The aim is to identify, among 12 crystals that contain lithium, a crystal whose band gap on the k-point mesh is 2.19 eV within 0.10 eV. Candidates are calculated sequentially with PBE+U, using VASP 6.6.1. Zero stands for any gap under 0.1 eV.

Values of formation energy for the candidates, as obtained in earlier calculations, are collected below.

```
candidate	structure	formation energy (eV/atom)
Li2HfCoF8	I-4	-3.40
Li3CrB2O6	P2_1/c	-2.63
LiVTl2F6	C2/c	-2.77
LiCoOsO4	P4_122	-1.60
K3LiFe2F9	P4/mmm	-2.86
Li5CrNi4O10	R-3m	-1.68
LiGa3Co2O8	Pmna	-1.95
LiCr2BiO6	Cmm2	-1.91
Li3MnNi2O6	C2/m	-1.79
LiMnCuF4	Imma	-2.48
LiTi2Mn6O13	R-3	-2.36
LiV2O4	Imma	-2.50
```

For crystals that contain lithium, earlier results indicate that the band gap on the k-point mesh is mostly smaller where the formation energy is higher. This trend is used to select the next candidate.

Starting with Li2HfCoF8, the calculated band gap on the k-point mesh is 4.02 eV. This is above the target, so a crystal with a higher formation energy is taken next: Li3CrB2O6, with a formation energy of -2.63 eV/atom. It gives 3.40 eV. With the value too high, the next choice is LiTi2Mn6O13, whose formation energy of -2.36 eV/atom is higher. The calculation gives 0.00 eV. A straight line through the last two results places the target at a formation energy of about -2.53 eV/atom. Of the remaining candidates, LiV2O4 comes closest, at -2.50 eV/atom, and gives 0.10 eV. With a target of 2.19 eV, the search yields no match after four runs. The results and the guiding rule indicate a formation energy between -2.63 eV/atom and -2.50 eV/atom for the wanted crystal, but the untried candidates all lie outside this interval. The result nearest to it was that of Li3CrB2O6, 3.40 eV.